# Setting the pressure to match a wanted lattice parameter a for Li2GaAu (F-43m)

This search looks for the pressure that brings the lattice parameter a of Li2GaAu (F-43m) to 6.050 Å within 0.010 Å, using GPAW 26.7.0 with PBEsol. You can choose from 0, 5, 10 and 15 GPa. Other settings cannot be run.

We start at 0 GPa and get 6.172 Å.

So far the value is too high, and pressure usually shortens the lattice parameters. That points to 5 GPa as the next setting, and it gives 6.048 Å.

Since the value is within the tolerance, the workflow stops at this point.

Interpolated between runs, the setting for exactly 6.050 Å comes to about 4.92 GPa.